Using SevenNet with SevenNet-0, we go through 12 crystals of space group Cc, one at a time, to find a maximum zone-centre phonon frequency without LO shift of 771.2 cm⁻¹ within 30.0 cm⁻¹.

Here is the mean nearest-neighbour distance of each candidate, as found in earlier calculations.

\begin{tabular}{lr}
\hline
candidate & mean nearest-neighbour distance (Å) \\
\hline
Hf3Ge3N8 & 1.90 \\
Ge3Sn3N8 & 1.91 \\
BaSrIn2O5 & 2.22 \\
AlInO3 & 1.84 \\
SiGeSnO6 & 1.73 \\
Li2GeS3 & 2.28 \\
TiSiN2O & 1.72 \\
Mg2SiGeO6 & 1.76 \\
WMoN2 & 2.14 \\
GaIn2P3 & 2.45 \\
InCuSeS & 2.40 \\
Zr2SiN4 & 1.89 \\
\hline
\end{tabular}

Earlier results give us a hint for crystals of space group Cc. Those whose mean nearest-neighbour distance is larger mostly have a maximum zone-centre phonon frequency without LO shift that is lower, so we pick candidates with that in mind.

Our first calculation is for TiSiN2O, and it gives a maximum zone-centre phonon frequency without LO shift of 900.3 cm⁻¹. Too high. We move to Zr2SiN4, whose mean nearest-neighbour distance is larger at 1.89 Å, and get 830.0 cm⁻¹. We need to come down, so we try a larger mean nearest-neighbour distance: Ge3Sn3N8 at 1.91 Å, which gives 763.3 cm⁻¹. That lies close enough to 771.2 cm⁻¹, so this is the crystal the search was meant to find.